The search covers 14 films that contain silver and looks for an electron affinity of 5.484 eV ± 0.090 eV. Each candidate gets its own PBEsol calculation in the unnamed plane-wave code.

Earlier calculations give the mean nearest-neighbour distance of each candidate:

| candidate | crystal structure | film | mean nearest-neighbour distance (Å) |
|---|---|---|---|
| ZrInAgTe3(010) | P2_1/m | 4.1 Å | 2.753 |
| Na3LiAgBr2Cl3(100) | Imm2 | 7.9 Å | 2.595 |
| Ag2Te(010) | P2_1/c | 4.4 Å | 2.708 |
| Ag3PSe4(100) | Pmn2_1 | 7.8 Å | 2.347 |
| CeYAg2Se4(100) | C2/m | 18.5 Å | 2.737 |
| InAgO2(11-20) | R-3m | 9.8 Å | 2.067 |
| Ag2GeTeS2(010) | Imm2 | 11.9 Å | 2.358 |
| Ag2SeO4(001) | Fddd | 15.7 Å | 1.849 |
| GaAgBrN(11-20) | R3m | 8.3 Å | 2.082 |
| Ag2SiTe3(010) | Cmc2_1 | 11.4 Å | 2.563 |
| BeAg2SnSe4(100) | I-4 | 5.9 Å | 2.362 |
| Ba2Ag2BiP(11-20) | P-6m2 | 4.7 Å | 2.785 |
| InAgS2(100) | Pna2_1 | 10.5 Å | 2.430 |
| CsAg3S2(100) | C2/m | 21.9 Å | 2.620 |

Earlier results for films that contain silver show a trend: as the mean nearest-neighbour distance grows, the electron affinity mostly falls. This trend steers the choice of the next candidate. The candidate InAgS2(100) goes first and gives 4.891 eV. The result falls short of the target. We move to a smaller mean nearest-neighbour distance and pick Ag2GeTeS2(010) (2.358 Å), which gives 4.730 eV. For Ag2GeTeS2(010), the value moves the wrong way. The mean nearest-neighbour distance alone does not settle the outcome. Since the value is too low, we choose GaAgBrN(11-20), whose mean nearest-neighbour distance is smaller at 2.082 Å. Its result is 5.460 eV. This is the crystal sought. The search takes three runs in all.